This search looked for the pressure that brought the lattice parameter c of W2Te3Se (P-3m1) to 27.3802 Å, within 0.0600 Å, using r2SCAN+D3(BJ) calculations in the unnamed code. Only 0, 1, 2 and 4 GPa were available as settings for the runs.

The starting point was 0 GPa, where the value came out as 27.7665 Å. The last value was too high. The next setting, 1 GPa, was taken from the side indicated by the fact that pressure usually shortens the lattice parameters, and the run gave 27.3497 Å. The result matched the target of 27.3802 Å within the tolerance, and no further runs were made. Interpolated between the runs, the setting for exactly 27.3802 Å was about 0.93 GPa.